## Screening crystals that contain fluorine for a target minimum direct gap

Among 11 crystals that contain fluorine, a crystal with a minimum direct gap of 1.98 eV, within 0.10 eV, is sought. Each candidate is calculated in turn with PBEsol+D3(BJ) using SIESTA 5.4.2.

Values of formation energy for all candidates are available from previous calculations:

| candidate | structure | formation energy (eV/atom) |
|---|---|---|
| NaCdF3 | cubic perovskite | -2.3189 |
| LuOF | R-3m | -4.0211 |
| LaOF | R-3m | -3.9980 |
| RbF | rock salt | -2.9639 |
| BaBiS2F | P4/nmm | -2.0001 |
| CdF2 | P3_121 | -2.0556 |
| CsCdCO3F | P-6m2 | -1.8221 |
| KCdCO3F | P-6m2 | -1.8553 |
| CdF2 | rutile | -2.1633 |
| NaCdCO3F | P-6m2 | -1.7548 |
| RbCdCO3F | P-6m2 | -1.8445 |

The choice of candidates follows a trend seen in earlier results for crystals that contain fluorine, where a higher formation energy mostly goes with a smaller minimum direct gap.

1. First, RbCdCO3F is calculated. Its minimum direct gap is 1.87 eV.
2. The value lies below the target, so BaBiS2F, whose formation energy is lower at -2.0001 eV/atom, is calculated next. It gives 0.77 eV.
3. The result of BaBiS2F did not follow the working rule and moved away from the target. Other factors besides the formation energy are involved, and further candidates are calculated. Since the value falls short of the target, a crystal with a lower formation energy is chosen next. This is NaCdF3, at -2.3189 eV/atom, which gives 4.45 eV.
4. A straight line through the last two results puts the target at a formation energy of about -2.1049 eV/atom. Of the remaining candidates, CdF2 (P3_121) comes nearest (-2.0556 eV/atom) and gives 1.97 eV.

This crystal therefore meets the criterion, and the search stops after four runs.